# Target mean nearest-neighbour distance for NiPd2IrGe2 (P-4m2): search over strain along [001] under uniaxial stress

Calculations with PBE in GPAW 26.7.0 are used to determine the strain along [001] under uniaxial stress at which the mean nearest-neighbour distance of NiPd2IrGe2 (P-4m2) equals 2.435 Å, within 0.002 Å. Calculations are available only at the following settings: -1.6, -0.8, 0, +0.8 and +1.6 %.

Run 1 is made at 0 % and gives 2.453 Å. It is known that stretching a crystal usually moves its atoms apart. As the value was too high, the search moved to -0.8 %, and the result was 2.444 Å. The linear estimate from the last two runs is about -1.60 %. The run is made at -1.6 %, the nearest available setting, and gives 2.435 Å. This is within the tolerance, and the search was stopped after three runs.